Among 12 crystals of space group I4_1/a, one is sought whose band gap equals 1.811 eV within 0.100 eV. Each candidate is calculated in turn with LDA in GPAW 26.7.0. Structural relaxation was done separately, with PBEsol, before the properties were calculated. Before the search, the mean atomic mass of all candidates is known. The values are given below.

```
candidate  mean atomic mass (u)
WPbO4                        76
LaNbO4                       49
ZrSiO4                       31
ZrTiO4                       34
MoPbO4                       61
BaMoO4                       50
BaMoSe4                      92
LiLuF4                       43
AgReO4                       60
ZrGeO4                       38
BaMoS4                       60
ZrHfO4                       56
```

Earlier results for crystals of space group I4_1/a indicate that the mean atomic mass and the band gap mostly move in opposite directions. Candidates with a higher mean atomic mass are therefore expected to have a smaller band gap. The calculation for ZrGeO4, the first candidate, gives 3.843 eV. Since the result is above the target, a crystal with a higher mean atomic mass is chosen next. This is AgReO4, whose mean atomic mass is 60 u, and its result is 1.742 eV. This is close enough to the target of 1.811 eV, and the search among the crystals ends here.